# A crystal with the chosen density among crystals of four elements

Goal: a density of 2.33 g/cm³, within 0.20 g/cm³, among 13 crystals of four elements. The density comes from SevenNet-l3i5 calculations in SevenNet 0.13.0, one candidate at a time. For all candidates the mean atomic mass is known in advance:

| candidate | structure | mean atomic mass (u) |
|---|---|---|
| MnCoNi3Pd3 | P-4m2 | 76.2 |
| Pb3TeSeS | P3m1 | 143.4 |
| LiSiBS4 | I-4 | 24.9 |
| CsRbClF | P4mm | 68.2 |
| InBiSO2 | I4mm | 77.6 |
| GaNiCuAg | F-43m | 75.0 |
| ScIn3Fe2S8 | R-3m | 54.1 |
| Li3La2YO6 | C2/m | 40.3 |
| MgZnHg3Te5 | Cm | 132.9 |
| Zr2Mo2C3N | R-3m | 53.0 |
| In6SbAs2P3 | P-4m2 | 87.8 |
| Zr2Hf2TiS10 | R-3m | 60.5 |
| Rb2ZnCuCl6 | P-3m1 | 51.3 |

The choice is guided by earlier results for crystals of four elements. In these, crystals with a higher mean atomic mass mostly also have a higher density.

Li3La2YO6 is calculated first and gives 3.88 g/cm³.

Above target. The next choice is LiSiBS4, with a lower mean atomic mass of 24.9 u, giving 2.22 g/cm³.

This is the crystal that was looked for, so the search ends here.